I search 11 crystals that contain carbon for a mean nearest-neighbour distance of 2.116 Å, within 0.010 Å, calculating each candidate in turn with PBEsol in SIESTA.

For every candidate, the mean atomic mass is known in advance and given below.

| candidate | structure | mean atomic mass (u) |
|---|---|---|
| Ti2CN | P4/mmm | 30.44 |
| ZnGeSeC | I2_12_12_1 | 57.25 |
| CrCS | Pmn2_1 | 32.02 |
| HfSiC2 | P6_3mc | 57.65 |
| NbSiC2 | P3m1 | 36.25 |
| HfTa2NbC4 | R3m | 85.17 |
| NbC | rock salt | 52.46 |
| NbW2CN2 | Amm2 | 83.44 |
| GeC | Cm | 42.32 |
| GeC | zinc blende | 42.32 |
| TiTa2VC4 | P4/mmm | 63.59 |

Earlier results for crystals that contain carbon show that those with a higher mean atomic mass mostly have a larger mean nearest-neighbour distance. I use this to choose the next candidate.

The first candidate is NbSiC2, with a mean nearest-neighbour distance of 1.971 Å. Since this falls short, the next candidate should have a higher mean atomic mass. I choose ZnGeSeC, at 57.25 u, and get 2.112 Å. That matches the target of 2.116 Å within the tolerance, and I stop after two runs.